This page tracks a search for the strain along [110] under uniaxial stress that brings the uniaxial stress of ZnSe (zinc blende) to −1.62 GPa within 0.20 GPa, with each run done in LAMMPS at the Stillinger-Weber level. Runs are only possible at the following settings: -2.4, -1.2, +1.2 and +2.4 %.

A first run at +1.2 % comes out at 0.94 GPa. Our current value is too high. Physics points the way here: more stretching needs more tensile stress. Following that, we moved to −1.2 % and obtained −0.81 GPa. A straight line through the last two runs reaches the target at about −2.3 %. The nearest available setting is −2.4 %, and it gives −1.75 GPa. This lies within the tolerance of the target, so the search ends here, after three runs.